The task: find, among 10 films with (111) faces, a crystal whose work function is 5.0 eV within 0.1 eV. We run PBE in Quantum ESPRESSO 7.5, one candidate at a time. Earlier calculations provide the mean nearest-neighbour distance for every candidate, listed in the following table.

| candidate | crystal structure | film | mean nearest-neighbour distance (Å) |
|---|---|---|---|
| Ni(111) | fcc | 6.1 Å | 2.46 |
| LaPb3(111) | Cu3Au type | 11.5 Å | 3.40 |
| Fe3Pd(111) | Cu3Au type | 4.3 Å | 2.58 |
| La3Ga(111) | Cu3Au type | 5.7 Å | 3.15 |
| Ru(111) | fcc | 8.8 Å | 2.61 |
| Ti2In5(111) | – | 8 Å, Ti at the surface | 2.98 |
| PdPt3(111) | Cu3Au type | 11.4 Å | 2.78 |
| Al(111) | fcc | 7.0 Å | 2.85 |
| Ti2Al3(111) | – | 12 Å, Ti at the surface | 2.79 |
| Ag(111) | – | 10 Å, Ag at the surface | 2.92 |

Earlier results for films with (111) faces show that those with a larger mean nearest-neighbour distance mostly have a smaller work function. We use this to choose the next candidate.

Starting with La3Ga(111), we get 3.0 eV.

That is too low, so the next pick has a smaller mean nearest-neighbour distance: Ni(111), at 2.46 Å. It gives 5.0 eV.

That matches the target 5.0 eV within the tolerance, so this is the crystal we wanted.